The question is which share of Sc replaced by Al gives Sc5InN6 (C2/m) a lattice parameter b of 3.167 Å, within 0.010 Å. It is answered by calculations with PBE, carried out in Quantum ESPRESSO 7.5. Calculations are available only at the following settings: 0, 20, 60, 80 and 100 %.

The first setting tried is 60 %, and the value there is 3.077 Å. The value is too low. As a single run gives no direction, a second is made at 80 %, giving 3.026 Å.

A linear estimate from the last two runs puts the target at about 25 %. The closest setting available is 20 %, and it gives 3.167 Å. The result agrees with the target of 3.167 Å within the tolerance, so the search stops here.